# Finding the biaxial strain in the (0001) plane that gives ZnHgSeS (R3m) a chosen density

At which biaxial strain in the (0001) plane does the density of ZnHgSeS (R3m) come to 6.513 g/cm³, within 0.008 g/cm³? This is answered with calculations using PBEsol in VASP. The choice is limited to -1, -0.5, 0, +0.5 and +1 %, because runs were possible only at these settings.

At -1 %, the first calculation gives 6.634 g/cm³.

Up to this point the value was too high. It is known that stretching a crystal usually lowers its density, so the search moved to 0 % and obtained 6.555 g/cm³.

A linear estimate from the last two runs puts the target at about +0.53 %, so the next run is at +0.5 %, the nearest setting available. It gives 6.516 g/cm³.

The difference from the target is within the tolerance, and the search was complete after three runs.